For CsCl (CsCl type), the pressure giving an entropy at 298 K of 42.20 J/(K·mol of atoms) within 0.50 J/(K·mol of atoms) is located with PBEsol calculations in Quantum ESPRESSO 7.5. Runs exist for 0, 1.5, 3, 4.5 and 6 GPa and for no other setting.

The calculation at 0 GPa comes first and gives 51.07 J/(K·mol of atoms).
The first run used an extreme setting and gave a value above the target, so only settings on one side remain. The next is 1.5 GPa, which gives 47.53 J/(K·mol of atoms).
Right direction, but not far enough. The next run, at 3 GPa, gives 45.15 J/(K·mol of atoms).
A linear estimate from the last two runs puts the target at about 4.9 GPa. The nearest setting available is 4.5 GPa, which gives 43.34 J/(K·mol of atoms).
From a straight line through the last two results, the target lies at about 5.4 GPa. We run at 6 GPa, the nearest setting available, and obtain 41.88 J/(K·mol of atoms).
The target of 42.20 J/(K·mol of atoms) is thus met within tolerance, after five runs.

All runs described above are listed below in the order in which they were performed.

\begin{tabular}{lr}
\hline
pressure (GPa) & entropy at 298 K (J/(K·mol of atoms)) \\
\hline
0 & 51.07 \\
1.5 & 47.53 \\
3 & 45.15 \\
4.5 & 43.34 \\
6 & 41.88 \\
\hline
\end{tabular}